The question addressed was which of 9 films that contain tin attains a surface energy of 0.648 J/m², within 0.030 J/m². The surface energy was calculated successively for single candidates, using MACE-MPA-0 with MACE. The table below gives the mean nearest-neighbour distance of each candidate, as obtained in earlier calculations.

```
candidate          crystal structure    film  mean nearest-neighbour distance (Å)
CdSnSb2(11-20)                   R3m   7.1 Å                                2.826
CdAuSn8(010)                    C222  11.8 Å                                2.902
CaZrCu2Sn2(11-20)                R3m   4.5 Å                                2.688
Cu2PdSn(010)                  P2_1/m   8.8 Å                                2.642
Li5Sn2(0001)                    R-3m  13.2 Å                                2.777
TiFe2Sn(110)                 Heusler   8.4 Å                                2.572
ScTaPd2Sn2(11-20)                R3m   6.7 Å                                2.653
GeSnO4(100)                     Cmmm  12.9 Å                                1.925
InPdSn(11-20)                   P3m1   6.8 Å                                2.685
```

In earlier results for films that contain tin, candidates with a larger mean nearest-neighbour distance mostly showed a lower surface energy. The search is directed accordingly. CdAuSn8(010) was calculated first, yielding a surface energy of 0.368 J/m². Since the last result was too low, a candidate with a smaller mean nearest-neighbour distance was taken. For Li5Sn2(0001) (2.777 Å), 0.646 J/m² was obtained. This crystal is therefore the one that was sought, and the search is ended.